The lattice parameter a of In2O3 (R-3c) is to reach 5.258 Å within 0.030 Å. The share of In replaced by Ga needed is found by calculations with PBEsol in ABINIT 10.8.3. Calculations can be run at 0, 25, 50, 75 and 100 % and at no other settings.

First run at 75 % gives 5.131 Å. Too low. One run does not show which way to go, so a second run at 100 %: 4.999 Å.

A straight line through the last two runs reaches the target at about 51 %. The nearest available setting, 50 %, gives 5.264 Å. That matches 5.258 Å within tolerance, and the search stops here, after three runs.